The aim is to find the strain along [0001] under uniaxial stress at which the density of states near the Fermi level of Lu (hcp) reaches 1.629 states/eV per atom, within 0.005 states/eV per atom. This is determined by calculations with PBE in CP2K. Runs can be carried out at -2.25, -1.5, -0.75 and 0 % and at no other settings.

An initial calculation at 0 % resulted in 1.722 states/eV per atom. A value that was too high was obtained with the first run, which used an extreme setting. Settings on one side only are left to be tried. −1.5 % was run next and yielded 1.660 states/eV per atom. A linear estimate from the last two results places the target near −2.25 %. The closest available setting is −2.25 %, which gave 1.629 states/eV per atom. The target of 1.629 states/eV per atom is thereby met within the tolerance, and the search was stopped.